At which biaxial strain in the (010) plane does Zn2CdTe2Se (Cm) reach a density of 5.810 g/cm³, within 0.010 g/cm³? This is answered with Stillinger-Weber calculations in LAMMPS. Only the settings -2.4, -1.2, 0, +1.2 and +2.4 % are available for calculation.

A first calculation at 0 % gives 5.696 g/cm³. The search has so far given a value that is too low. We used the fact that stretching a crystal usually lowers its density to choose the next setting. That setting is −1.2 %. The result is 5.766 g/cm³.

A linear estimate from the last two runs places the target near −2.0 %. The run at −2.4 %, the nearest available setting, gives 5.838 g/cm³. No available setting meets the target of 5.810 g/cm³ within the tolerance. The target falls between the results for −2.4 % and −1.2 %, which are adjacent settings. Of these two, −2.4 % comes closest, with 5.838 g/cm³. Linear interpolation places the target at about −1.9 %.